### GaAlN2 (P3m1): strain along [1-100] under uniaxial stress required for a given effective hole mass

The strain along [1-100] under uniaxial stress is sought at which the effective hole mass of GaAlN2 (P3m1) comes to 0.64 mₑ, within 0.01 mₑ. The effective hole mass is calculated with TASK in GPAW 26.7.0. Structures: relaxed with PBE before these calculations. Only the settings -1.5, -1, -0.5 and 0 % are available for calculation.

Starting at 0 %: 0.77 mₑ.

Since the first run already sat at an end of the range and came out too high, every remaining candidate lies on one side of it. Next: −1 %. Result: 0.64 mₑ. That meets the target of 0.64 mₑ within the tolerance, so no further run is needed.